**How to pick, from crystals that contain antimony, a crystal with a given formation energy**

This search asks which of 9 crystals that contain antimony reaches a formation energy of −0.24 eV/atom, with a tolerance of 0.02 eV/atom. The calculations use SevenNet-0 in SevenNet and treat the candidates one by one.

Earlier calculations have already provided the volume per atom for every candidate, as shown in the table below.

| candidate | structure | volume per atom (Å³) |
|---|---|---|
| LiIn3Ni6Sb3 | P-6m2 | 16.6 |
| Zn3Sb2P4 | P-43m | 23.2 |
| Na2LiSbO4 | P-6m2 | 13.5 |
| Ga2In2SbAsP2 | Pmm2 | 26.4 |
| GaAlSb2 | C222 | 24.0 |
| NiPd2Sb4 | Cm | 21.3 |
| Al4BSb2As3 | Imm2 | 23.3 |
| Si3Sb4 | P6_3 | 32.6 |
| Al2InBSb3P | Amm2 | 25.5 |

A helpful pattern comes from earlier results for crystals that contain antimony: when the volume per atom is larger, the formation energy is mostly higher too. We use this to decide where to look.

A first calculation for Al4BSb2As3 gives −0.18 eV/atom.

To bring the value down toward the target, we pick a crystal with a smaller volume per atom, namely Zn3Sb2P4 with 23.2 Å³. It yields 0.15 eV/atom.

With Zn3Sb2P4, the value went the wrong way, so the volume per atom cannot be the only thing that counts. The search goes on. Since the result is too high, the next candidate should have a smaller volume per atom. LiIn3Ni6Sb3, at 16.6 Å³, gives −0.23 eV/atom.

Since this result falls within the tolerance, we have found the crystal that matches −0.24 eV/atom, after three runs.